UPET calculations with PET-OMat-S guide the search. The target is a mean nearest-neighbour distance of 2.159 Å for Ta2C (CdI2 type), within 0.002 Å. We vary the thickness of a film with (10-10) faces. We restrict the search to the settings we can compute, which are 5.4, 8.1, 10.8 and 13.5 Å.

We start at 8.1 Å. The result is 2.149 Å. Too low. To find the direction we need a second point. At 13.5 Å the result is 2.165 Å. The target falls between the runs at 8.1 Å and 13.5 Å. We test 10.8 Å in between. The result is 2.159 Å. This meets the target of 2.159 Å. The search ends.